This section searches 10 crystals of four elements for an effective electron mass of 1.4 mₑ, with a tolerance of 0.1 mₑ. The effective electron mass is calculated for each candidate in turn, with optB88-vdW in SIESTA. The geometries come from an earlier relaxation with r2SCAN. The following values of band gap come from earlier calculations on the candidates.

| candidate | band gap (eV) |
|---|---|
| Ba3Sr2CaO6 (P-62m) | 2.7 |
| Na4P3C4N (Fmm2) | 2.5 |
| YSc2In2N5 (Imm2) | 1.0 |
| ZrSnPb2O6 (P4mm) | 2.3 |
| CdSi2SnO6 (C2/c) | 3.0 |
| BaSrPt2O6 (P-6m2) | 1.6 |
| TiSiSn2O8 (P3m1) | 2.9 |
| Sr2HfPbO6 (Fm-3m) | 2.5 |
| SrZrAl2O6 (R32) | 3.5 |
| TiSi2SnO8 (P3m1) | 3.4 |

Earlier results for crystals of four elements show that those with a larger band gap mostly have a larger effective electron mass. This guides the choice of the next candidate.

The search starts with ZrSnPb2O6, whose effective electron mass comes out as 0.4 mₑ. To bring the value up, a crystal with a larger band gap is chosen: SrZrAl2O6, at 3.5 eV. It gives 1.4 mₑ. This crystal is the one that was looked for, so the search ends after two runs.